### Selecting from crystals of space group P-6m2 by elastic constant C13

An elastic constant C13 of 125 GPa, within 5 GPa, is sought among 10 crystals of space group P-6m2, calculating the candidates one by one with r2SCAN in the unnamed plane-wave code.

The table below lists the volume per atom of every candidate, taken from earlier calculations.

```
candidate   volume per atom (Å³)
Zr3HfN4                    11.95
LuGaIn2O6                  12.77
RbGe2AsBr2                 28.32
CrMoCN                      9.14
Nb2AsP                     16.79
TiAl2Cu                    14.82
Ta2MoN3                    10.56
YAlN2                      13.98
Ta2AsP                     16.55
ScGaIn2O6                  12.16
```

The choice is guided by earlier results for crystals of space group P-6m2, in which the elastic constant C13 is mostly lower where the volume per atom is larger.

1. The search starts with YAlN2, which gives 89 GPa.
2. This result is too low, so a crystal with a smaller volume per atom is taken next: Ta2MoN3, with a volume per atom of 10.56 Å³. It gives 212 GPa.
3. A linear estimate from the last two results places the target near a volume per atom of 12.98 Å³. The closest remaining candidate is LuGaIn2O6 (12.77 Å³), which gives 110 GPa.
4. A straight line through the last two results puts the target at a volume per atom of about 12.45 Å³. Of the crystals left, ScGaIn2O6 comes nearest, at 12.16 Å³, and gives 119 GPa.
5. Since the result is too low, Zr3HfN4 is taken next, with its smaller volume per atom of 11.95 Å³. It gives 124 GPa.

This crystal matches the target, and the search ends here.